Setting the volume per atom of ZnCdSe2 (P3m1) through the strain along [0001] under uniaxial stress

Target: a volume per atom of 25.223 Å³ for ZnCdSe2 (P3m1), within 0.010 Å³. The setting varied is strain along [0001] under uniaxial stress, and each run is carried out with Stillinger-Weber in LAMMPS. Runs are possible at 0, +0.5, +1 and +1.5 % and at no other setting.

The search begins with a run at 0 %. The result is 25.079 Å³. At this point the result is too low. It is known that stretching a crystal usually gives it more volume, so the search moves to +0.5 %, obtaining 25.149 Å³. A linear estimate from the last two results puts the target at roughly +1.03 %, so the next run is at +1 %. It gives 25.219 Å³. With this value inside the tolerance, the workflow finishes.